## Finding the strain along [001] under uniaxial stress at which TiN (rock salt) reaches a target uniaxial stress

We want the strain along [001] under uniaxial stress at which TiN (rock salt) has a uniaxial stress of -13.7 GPa. A tolerance of 1.0 GPa is allowed. The runs use PBE+D3(BJ)-ATM in the unnamed plane-wave code. The available settings are -2, -1, +1 and +2 %. No other values can be run.

First run: +1 %. Result: 5.9 GPa.
The current result is too high. We know that more stretching needs more tensile stress. So we move to -2 %. The result there is -13.7 GPa.
The result lies within the tolerance, so the search is over.